At which pressure does the mean nearest-neighbour distance of ZrHf2O6 (Immm) come to 2.1731 Å, to within 0.0010 Å? We answer this question with r2SCAN calculations in VASP 6.6.1. Runs may be carried out at 0, 3, 6 and 9 GPa, and at no other settings.

The first run, at 0 GPa, gives 2.1810 Å.

Because pressure usually brings the atoms closer together, a result that is too high tells us on which side of the current setting to look. The next run uses 3 GPa and yields 2.1733 Å.

The result therefore meets the target within the tolerance. In total, two runs were needed.